### Maximum zone-centre phonon frequency without LO shift of Si3GeSn2 (I-4m2) as a function of pressure

The aim here is to find the pressure at which Si3GeSn2 (I-4m2) has a maximum zone-centre phonon frequency without LO shift of 379.8 cm⁻¹, give or take 1.0 cm⁻¹. Each run uses GFN1-xTB in tblite 0.8.0. Runs can be done only at 0, 1, 2 and 3 GPa, and at no other settings.

The search opens with a run at 0 GPa. The result is 369.9 cm⁻¹. Run one used an extreme setting, and its value was too low. That leaves settings on one side only, and 1 GPa comes next, giving 377.0 cm⁻¹. Still not far enough, although the direction was right. At 2 GPa, the result is 383.9 cm⁻¹. This one has no exact answer. 1 GPa and 2 GPa sit next to each other and their results enclose 379.8 cm⁻¹, but both are outside the tolerance. 1 GPa gives the closest value, 377.0 cm⁻¹. Drawing a straight line between the two results, the target would be reached at around 1.4 GPa.

The table that follows gathers the runs described above, listed in the order they were made.

```
pressure (GPa)  max. phonon at Γ, no LO shift (cm⁻¹)
0                                              369.9
1                                              377.0
2                                              383.9
```